Calculations with r2SCAN in VASP 6.6.1 are used to find the strain along [0001] under uniaxial stress at which Zr2Hf2N3 (R3m) has a uniaxial stress of -2.799 GPa, within 0.500 GPa. Runs are available only at the following settings: -1.6, -0.8, +0.8 and +1.6 %.

The initial run is made at +0.8 % and gives 2.673 GPa. The result is too high, and because more stretching needs more tensile stress, the search moves to -1.6 %. This run gives -5.405 GPa.

A straight line through the last two runs reaches the target at about -0.83 %. The nearest available setting is -0.8 %, which gives -2.701 GPa. The result matches the target -2.799 GPa within the tolerance, so no further runs are needed.